**Reaching a set density in AlGa2As3 (Imm2) by adjusting the biaxial strain in the (001) plane**

Which biaxial strain in the (001) plane brings the density of AlGa2As3 (Imm2) to 4.55 g/cm³, give or take 0.01 g/cm³? The answer comes from GFN1-xTB calculations in tblite 0.8.0. The data set covers 0, +1.5, +3 and +4.5 % and no intermediate settings.

First, at 0 %: 4.67 g/cm³.
The value so far is too high. Since stretching a crystal usually lowers its density, the next run uses +3 %, which gives 4.55 g/cm³.
This is within the tolerance, so the search ends here.